Finding the strain along [001] under uniaxial stress for a set mean nearest-neighbour distance in TaNbCo6 (P4/mmm)

This entry finds the strain along [001] under uniaxial stress at which the mean nearest-neighbour distance of TaNbCo6 (P4/mmm) reaches 2.5678 Å, within 0.0010 Å. Calculations with MACE-MPA-0 in MACE supply each value. Runs are possible at 0, +0.8, +1.6 and +2.4 % only.

At 0 %, the first calculation gives 2.5806 Å. The first result, from a setting at the end of the range, lies above the target. The remaining settings all lie on one side, and the search picks +0.8 % from them. This run returns 2.5747 Å. By a linear estimate from the last two runs, the target lies at about +1.74 %. At the nearest setting, +1.6 %, the result is 2.5678 Å. This result is close enough to 2.5678 Å, and the search ends after three runs.